To find the share of Pt replaced by Pd at which the density of Pt (fcc) comes to 19.8 g/cm³ (within 0.7 g/cm³), I ran PBEsol calculations in Quantum ESPRESSO 7.5. Runs were only possible at 0, 37.5, 50, 75 and 100 %, so the answer is limited to those points.

Starting at 37.5 %, the result is 18.2 g/cm³. That is too low, and one run doesn't show which way to go, so the second run is at 50 %. It gives 17.0 g/cm³. Since the result got worse, the next try is on the opposite side, at 0 %, with 21.6 g/cm³. Neither 0 % nor 37.5 % gets within tolerance, although 19.8 g/cm³ lies between their results and no setting sits between them. Best of the two is 37.5 % with 18.2 g/cm³. Linear interpolation suggests the target corresponds to about 20 %.